We look for a crystal with a maximum zone-centre phonon frequency without LO shift of 299.95 cm⁻¹, within 40.00 cm⁻¹, among 11 crystals that contain phosphorus, calculating one candidate after another with MACE-MPA-0 in MACE 0.3.16.

Previous calculations supply the volume per atom of all the candidates, gathered in the table below.

| candidate | structure | volume per atom (Å³) |
|---|---|---|
| In3As2P | Imm2 | 28.5 |
| AsPO5 | Cc | 15.3 |
| Al5B2As5P2 | R3m | 19.9 |
| MnAuP | P-62m | 16.3 |
| Ga2BP3 | P3m1 | 17.7 |
| Cr3PO7 | R3m | 11.9 |
| Si3P4 | P-43m | 18.9 |
| BaNaCePO6 | F-43m | 13.0 |
| TaBiP2O10 | Pm | 13.7 |
| InB4Sb4P | I-4 | 19.3 |
| AlB5As2P4 | Cm | 13.5 |

Looking at earlier results for crystals that contain phosphorus, a larger volume per atom generally comes with a lower maximum zone-centre phonon frequency without LO shift. This trend, limited to crystals that contain phosphorus, shapes the search. We start with Si3P4, which gives 438.58 cm⁻¹. That is too high, so the next candidate should have a larger volume per atom: Al5B2As5P2, with 19.9 Å³. It gives 497.35 cm⁻¹. The result for Al5B2As5P2 is further from the target than before, against the rule of thumb, which means the volume per atom does not tell the whole story. The search goes on regardless. To bring the value down, the next choice has a larger volume per atom: In3As2P, at 28.5 Å³, giving 298.80 cm⁻¹. With that result, the search has found its crystal, after three runs.